Target: a mean nearest-neighbour distance of 2.426 Å for CuPdSi4 (R-3m), within 0.002 Å. Setting varied: share of Si replaced by Ge. Method: r2SCAN+rVV10 in the unnamed code. Values are available at 0, 25, 50, 75 and 100 %. Other settings have no entries.

The first run, at 50 %, gives 2.473 Å.

This is above the target, and the direction is not yet known. The next run is at 25 % and gives 2.427 Å.

That is within the tolerance. In total the search took two runs.